**The mean nearest-neighbour distance of CdSe (wurtzite) as a function of thickness of a film with (10-10) faces, with a search for a target value**

The question is which thickness of a film with (10-10) faces brings the mean nearest-neighbour distance of CdSe (wurtzite) to 2.6472 Å within 0.0020 Å. I calculate this with PET-OMat-S in UPET 0.3.1. I can give results for 3.8, 7.6, 11.4 and 15.2 Å only, since these are the settings at which runs are possible.

Starting at 3.8 Å, I get 2.6099 Å. The first run uses the setting at one end of the range and gives a value that is too low. Only settings on one side remain, so 11.4 Å comes next. It gives 2.6343 Å. The direction was right, the step too small. At 15.2 Å, further on, I get 2.6467 Å. That is close enough to the target of 2.6472 Å, and the search ends here.